### Finding the biaxial strain in the (001) plane that gives LaYAl2O6 (I-42m) the wanted mean nearest-neighbour distance

At which biaxial strain in the (001) plane does the mean nearest-neighbour distance of LaYAl2O6 (I-42m) reach 1.997 Å, within 0.001 Å? To answer this, we ran PBE calculations in GPAW 26.7.0. The available runs cover -3, -2, -1 and 0 %, and nothing in between or beyond.

The first run, at -1 %, gives 2.012 Å. The value so far is too high. Since stretching a crystal usually moves its atoms apart, the next setting to try is -2 %, which gives 2.004 Å. Going by a straight line through the last two runs, the target should be at about -2.9 %. Running at the nearest setting, -3 %, gives 1.997 Å. That result is within the tolerance, which ends the search.

All runs mentioned so far are collected below, in the order they were carried out.

| strain (%) | mean nearest-neighbour distance (Å) |
|---|---|
| -1 | 2.012 |
| -2 | 2.004 |
| -3 | 1.997 |